# Pressure as a route to a target lattice parameter c in Ta2O5 (I4/mmm)

At which pressure does the lattice parameter c of Ta2O5 (I4/mmm) reach 9.4690 Å, within 0.0200 Å? Calculations with PBE in Quantum ESPRESSO 7.5 answer this. The search is limited to the settings 0, 2.5, 5 and 10 GPa, since runs are possible there and nowhere else.

A first run at 0 GPa gives 9.5930 Å.

So far the result is too high. It is known that pressure usually shortens the lattice parameters. This points to 2.5 GPa as the next setting, which gives 9.4785 Å.

This result is close enough to the target, so no further run is needed.